This search looks among 11 crystals of space group R3m for one whose band gap equals 4.38 eV, within 0.09 eV. Candidates are calculated one after the other with optB86b-vdW in VASP. The crystal structures used here were relaxed beforehand with PBE+D3(BJ).

The following table gives the mean atomic mass of every candidate, which is known in advance.

```
candidate  mean atomic mass (u)
InAuTeS                   117.9
MoSe2                      84.6
ScAuTeS                   100.4
RbNaCl2O8                  25.6
BiSbTe2S                  123.6
YBiSe2S                    97.6
NbSe2                      83.6
RbNaI2O8                   40.9
GaAuTeS                   106.6
MoS2                       53.4
WSeS                       98.3
```

The choice of candidates is guided by earlier results for crystals of space group R3m: there, a higher mean atomic mass mostly comes with a smaller band gap. The first candidate is MoS2, with a calculated band gap of 0.75 eV. Since the value is too low, a candidate with a lower mean atomic mass is chosen next. This is RbNaCl2O8, whose mean atomic mass is 25.6 u, and its result is 4.42 eV. This crystal is the one that was looked for, so the search ends here.